The aim is to find, among 10 elemental crystals, one whose shear modulus comes to 51.09 GPa, within 2.00 GPa. I ran PBEsol in Quantum ESPRESSO 7.5 for one candidate at a time.

For reference, this table shows the mean nearest-neighbour distance of each candidate from earlier calculations.

<table>
<tr><th>candidate</th><th>mean nearest-neighbour distance (Å)</th></tr>
<tr><td>Si (I4_1/amd)</td><td>2.4733</td></tr>
<tr><td>Ge (Pm-3m)</td><td>2.6679</td></tr>
<tr><td>Li (bcc)</td><td>2.9729</td></tr>
<tr><td>Bi (Pm-3m)</td><td>3.2240</td></tr>
<tr><td>Cu (P6_3/mmc)</td><td>2.5145</td></tr>
<tr><td>Pd (R-3m)</td><td>2.7376</td></tr>
<tr><td>Ba (fcc)</td><td>4.3533</td></tr>
<tr><td>Si (Pm-3m)</td><td>2.5109</td></tr>
<tr><td>Rb (hcp)</td><td>4.9401</td></tr>
<tr><td>Ba (bcc)</td><td>4.2271</td></tr>
</table>

I chose candidates using a trend from earlier results for elemental crystals. Within this group, a larger mean nearest-neighbour distance is mostly accompanied by a lower shear modulus.

I started with Bi, whose shear modulus came out as 17.56 GPa.

The result was below the target, so the next run was Si (I4_1/amd), with its smaller mean nearest-neighbour distance of 2.4733 Å. It gave 51.19 GPa.

The value is close enough to 51.09 GPa, so this crystal is the one I wanted, found after two runs.